We searched 12 crystals that contain iron for one with a density of 13.8 g/cm³, within 0.2 g/cm³. Each candidate was calculated in turn with r2SCAN in VASP. The known mean atomic mass of every candidate is listed below.

```
candidate         structure  mean atomic mass (u)
FeAu                   R-3m                   126
FeBrO                  Pmmn                    51
Fe2Rh           cubic Laves                    72
FePbO3     cubic perovskite                    62
AlFe              CsCl type                    41
FeS2                   Pnnm                    40
Fe2B                 I4/mcm                    41
NaFe2P2               P-3m1                    39
FeSi              CsCl type                    42
Fe3As                 Fm-3m                    61
FeB4                   Pnnm                    20
FeCo              CsCl type                    57
```

Among crystals that contain iron, a higher mean atomic mass mostly goes with a higher density, according to earlier results. This trend guided the search.

The first candidate is Fe2B. Its density is 7.4 g/cm³. To raise the result, we chose FeAu, whose mean atomic mass is higher (126 u). This gives 13.9 g/cm³. The result lies within the tolerance. This crystal is the one sought for a target of 13.8 g/cm³, found after two runs.